## Target density for Si5Ge3 (Cm): search over biaxial strain in the (100) plane

At which biaxial strain in the (100) plane does the density of Si5Ge3 (Cm) come to 3.287 g/cm³, within 0.010 g/cm³? Calculations with Tersoff in LAMMPS 22 Jul 2025 are used to answer this. Runs can be performed at -1.5, 0, +1.5 and +3 %, and at no other setting.

A first calculation at 0 % gives 3.360 g/cm³.

It is known that stretching a crystal usually lowers its density. As the value was too high, the search moved to +1.5 %, and the result was 3.294 g/cm³. This meets the target within the tolerance. In total, two runs were needed.